The aim is to find the share of Cd replaced by Mg at which the mean nearest-neighbour distance of ZnCdO2 (P3m1) equals 1.993 Å to within 0.002 Å. Calculations were performed with PBEsol in the unnamed plane-wave code. Calculations are available only at 0, 33.3, 66.7 and 100 %.

The initial calculation at 100 % yields 1.971 Å. An end setting was used first and its value is too low. Only one side is left to search, and 66.7 % comes next, with 1.980 Å.

The last two results, connected by a straight line, meet the target at about 19 %. At 33.3 %, the closest available setting, the result is 1.993 Å. This value lies within the tolerance of the target, and the search stops here.